This search looks for the pressure that brings the volume per atom of BaSrZr2O6 (Imm2) to 13.348 Å³, to within 0.060 Å³, using rigid-ion Morse in LAMMPS. Runs are available at 0, 4, 8 and 16 GPa and at no other settings.

At 4 GPa, the opening run comes out at 14.186 Å³. So far the result is too high. Physics offers a guide here: pressure lowers the volume per atom. Following that hint, the next run uses 16 GPa and yields 13.387 Å³. That is within the tolerance, so the search ends there, after two runs.